For MoC (WC type), we search for the pressure that brings the density to 9.080 g/cm³ within 0.010 g/cm³. Each run is an LDA calculation in Quantum ESPRESSO. For this question the available settings are 0, 3, 6, 9 and 12 GPa. Intermediate values cannot be run.

The search begins at 0 GPa, with a result of 8.941 g/cm³. The result so far is too low, and pressure raises the density. On that basis the search continues with 3 GPa, which returns 9.009 g/cm³.

A straight line through the last two runs reaches the target at about 6.1 GPa. The nearest available setting is 6 GPa, which gives 9.077 g/cm³. The result lies within the tolerance, which completes the search after three runs.